**Reaching a target mean nearest-neighbour distance in WMoO4 (P-6m2) by varying the biaxial strain in the (0001) plane**

We want the biaxial strain in the (0001) plane at which WMoO4 (P-6m2) has a mean nearest-neighbour distance of 2.020 Å. A deviation of up to 0.001 Å is acceptable. The calculations use PBE+D3(BJ) in VASP. Only the settings -3, -2, -1 and 0 % are open to us.

The search starts at 0 %, which gives 2.043 Å. So far the value is too high. We know that stretching a crystal usually moves its atoms apart. The search therefore moves to -2 %. The result is 2.027 Å.

Draw a straight line through the last two results. It meets the target near -2.9 %. We run the nearest setting, -3 %, and get 2.020 Å. This falls within the tolerance. No further runs are needed.

Here is the full list of runs, in the order in which they were made.

```
strain (%),mean nearest-neighbour distance (Å)
0,2.043
-2,2.027
-3,2.020
```